Screening crystals of space group C2/m by their mean nearest-neighbour distance

We want a crystal with a mean nearest-neighbour distance of 2.107 Å, give or take 0.030 Å, from a set of 14 crystals of space group C2/m. Each candidate gets its own SevenNet-l3i5 calculation in SevenNet.

The mean atomic mass of every candidate is already known and listed below.

| candidate | mean atomic mass (u) |
|---|---|
| W2MoSi6 | 70 |
| ZrTi6N7 | 34 |
| Cs4AgF5 | 73 |
| Mg2GeSnO6 | 34 |
| Mg3CdF8 | 28 |
| Ba2LaNbS6 | 70 |
| Sr2MgB2S6 | 38 |
| CoGe | 66 |
| HfNb2N3 | 68 |
| SrZrCo4Ge4 | 71 |
| Al3Ir | 68 |
| BaBiO3 | 79 |
| Pb4SeS3 | 125 |
| SrAl2Ga2 | 56 |

In earlier results for crystals of space group C2/m, the mean nearest-neighbour distance was mostly larger where the mean atomic mass was higher. This helps decide which candidate to try. The first candidate is Ba2LaNbS6. Its mean nearest-neighbour distance comes out at 2.650 Å. The result is too high. We move to ZrTi6N7, whose mean atomic mass is lower at 34 u, and get 2.108 Å. That matches 2.107 Å within the tolerance, so this is our crystal.